At what number of layers does the electron affinity of HfSeS (P3m1) equal 5.09 eV to within 0.01 eV? This is determined by PBE+D3(BJ) calculations in the unnamed code. Runs can be performed at 1, 2, 3 and 5 layers, and at no other setting.

The first run, at 2 layers, gives 5.05 eV.

Since the result lies below the target and one run fixes no direction, a further run is made at 3 layers. It yields 5.09 eV.

The deviation from 5.09 eV is within the tolerance. The search is complete after two runs.